The search covers 11 films that contain nitrogen. Its aim is an ionisation energy of 4.27 eV, within 0.10 eV. Each step is one calculation with HSEsol in VASP. These calculations start from structures relaxed with PBEsol.

Each candidate has a band gap from earlier calculations. These values are collected in the table.

| candidate | crystal structure | film | band gap (eV) |
|---|---|---|---|
| NaLiH4N2(010) | Fdd2 | 10.5 Å | 3.572 |
| SiGeN2O(010) | Cm | 6.0 Å | 3.327 |
| In20As3P15N2(11-20) | – | 10 Å, N at the surface | 1.392 |
| MgZnNF(11-20) | P-6m2 | 3.5 Å | 3.489 |
| ScInN2(110) | P4/mmm | 9.1 Å | 0.942 |
| Sc5Al5In10Sb4N16(010) | – | 8 Å, Sb at the surface | 1.621 |
| Ge15As2N18(0001) | – | 8 Å, As at the surface | 2.002 |
| Ge15P2N18(0001) | – | 8 Å, P at the surface | 2.098 |
| CaScTlN2(11-20) | R3m | 6.8 Å | 2.073 |
| Y2ScAlN4(010) | C2/m | 8.1 Å | 1.591 |
| ScAl2Ga3N6(10-10) | P31m | 14.5 Å | 3.582 |

Among films that contain nitrogen, a larger band gap mostly goes with a higher ionisation energy. This rule comes from earlier results. It is used to pick the next candidate.

The search starts with Sc5Al5In10Sb4N16(010). The result is 5.88 eV. The value is too high. The search moves to a smaller band gap. For ScInN2(110), with 0.942 eV, the result is 4.34 eV. This is the crystal sought. The search stops after two runs.